The aim is to find the biaxial strain in the (0001) plane at which Si5GeN8 (R-3m) has a minimum direct gap of 3.51 eV, within 0.02 eV. The minimum direct gap is calculated with HSE06@PBE in GPAW. Before these calculations, all structures had been relaxed with PBEsol. Calculations are available only at -1.5, -0.75, 0, +0.75 and +1.5 %.

The first run, at 0 %, gives 3.75 eV.

Being above the target, this result alone does not show which way to move. A run at -1.5 % gives 3.93 eV.

A straight line through the two latest runs meets the target at roughly +2.00 %. The next run is therefore at +1.5 %, the nearest available setting, giving 3.51 eV.

This run is within the tolerance, and the search concludes after three runs.